We look for the biaxial strain in the (0001) plane at which VMoN2 (P-6m2) has a mean nearest-neighbour distance of 2.103 Å, within 0.001 Å, using r2SCAN calculations in the unnamed code. Calculations are available only at the following settings: -1, 0, +1 and +2 %.

The search begins at 0 %, with a result of 2.095 Å. So far the result is too low. It is known that stretching a crystal usually moves its atoms apart. The search therefore continues with +2 % and obtains 2.112 Å. A straight line through the last two runs reaches the target at about +0.9 %. The nearest available setting is +1 %, which gives 2.103 Å. The search is complete, since the result now meets the target of 2.103 Å within the tolerance. It used three runs.